Question for this entry: at which strain along [0001] under uniaxial stress does the volume per atom of CdZnS2 (R3m) come to 22.196 Å³ (within 0.010 Å³)? I answer it with r2SCAN runs in VASP. Runs are possible at -2.4, -1.6, -0.8 and 0 % and at no other setting.

Run 1 at 0 %: 22.389 Å³. So far the result is too high. I know that stretching a crystal usually gives it more volume, so the next setting to try was −1.6 %. It gave 22.255 Å³. Drawing a straight line through the last two points puts the target near −2.30 %. At −2.4 %, the nearest available, the result is 22.190 Å³. Close enough to 22.196 Å³. Search done.